The question here is at which biaxial strain in the (100) plane the mean nearest-neighbour distance of Rb4HCl3 (P4/mmm) reaches 3.188 Å, within 0.002 Å. Calculations with PET-MAD-S 1.6 in UPET are used to answer it. Within this work, runs are possible at -1.5, -1, -0.5 and 0 % and at no other settings.

The first run, at 0 %, gives 3.202 Å. It is known that stretching a crystal usually moves its atoms apart. With the present value too high, the next run therefore uses -0.5 %, which yields 3.188 Å. Here the tolerance is met, and the search stops after two runs in total.